Tuning the band gap of SiO2 (rutile) through the biaxial strain in the (001) plane

The aim of this part of the work was to locate the biaxial strain in the (001) plane for which the band gap of SiO2 (rutile) equals 4.883 eV within a tolerance of 0.010 eV. The calculations were carried out with PBE+D3(BJ) in CP2K. Prior to these calculations, the crystal structures were relaxed with PBE. Since runs are possible only at -1.5, -1, -0.5 and 0 %, the answer is restricted to these values.

At -1 %, the initial run gives 5.043 eV. The value is above the target, but a single point cannot reveal which way to move, so a further calculation at -0.5 % was performed. It gives 4.964 eV. From a linear estimate through the previous two runs, the target should lie at about +0.01 %. The closest setting that can be used is 0 %, and it gives 4.888 eV. The result is thus within the tolerance, and the search concluded after three runs in total.